Target volume per atom of GaInSb2 (P3m1) via control of biaxial strain in the (0001) plane

The question is at which biaxial strain in the (0001) plane the volume per atom of GaInSb2 (P3m1) equals 32.480 Å³, to within 0.090 Å³. It is answered by PBEsol calculations carried out in VASP. Runs are available only at the following settings: -2, -1, 0, +1 and +2 %.

The initial calculation at 0 % yields 31.577 Å³. Because stretching a crystal usually gives it more volume, and the value obtained so far is too low, the search moves to +1 %. This run gives 32.063 Å³. A straight line through the two most recent results crosses the target at approximately +1.9 %. Calculated at +2 %: 32.506 Å³. This value lies within the tolerance around the target of 32.480 Å³, so the search stops here.